It is to be determined which of 10 films with (11-20) faces reaches an electron affinity of 4.296 eV, with a tolerance of 0.050 eV. The calculations are run one candidate at a time in VASP 6.6.1, with PBEsol.

For reference, band gap is listed below for all candidates, taken from calculations made earlier.

```
candidate          crystal structure   film  band gap (eV)
Mg2Zn2SeS3(11-20)               P3m1  3.9 Å          2.900
Ga4InSbAs4(11-20)                R3m  6.2 Å          0.150
GaIn2As3(11-20)                 P3m1  4.2 Å          1.512
Sc3InN4(11-20)                  R-3m  6.4 Å          0.940
MnZnTe2(11-20)                   R3m  8.7 Å          0.185
CuAgBr2(11-20)                   R3m  4.1 Å          1.390
GePb4Te4Se(11-20)                R3m  8.8 Å          0.755
GaInBiSb(11-20)                  R3m  4.5 Å          0.875
CaFeSO(11-20)                 P6_3mc  5.6 Å          0.183
AlIn4As5(11-20)                  R3m  4.2 Å          1.565
```

The candidates were chosen with the help of a trend seen in earlier results for films with (11-20) faces: where the band gap is larger, the electron affinity is mostly smaller.

The search is started with Ga4InSbAs4(11-20). Its electron affinity is found to be 4.750 eV.

With the result above the target, GaInBiSb(11-20) is calculated next, as its band gap of 0.875 eV is larger. This yields 3.770 eV.

Fitting a straight line to the last two results gives a band gap of about 0.486 eV. So GePb4Te4Se(11-20) is next, at 0.755 eV. Its result is 3.991 eV.

The result is below the target. MnZnTe2(11-20), whose band gap is smaller (0.185 eV), is calculated next, and 4.526 eV is obtained.

Search outcome: no match. According to the guiding rule and the values computed so far, the wanted crystal should have a band gap in the range 0.185 eV to 0.755 eV. No candidate left untested falls within this range. The closest value, 4.526 eV, was given by MnZnTe2(11-20).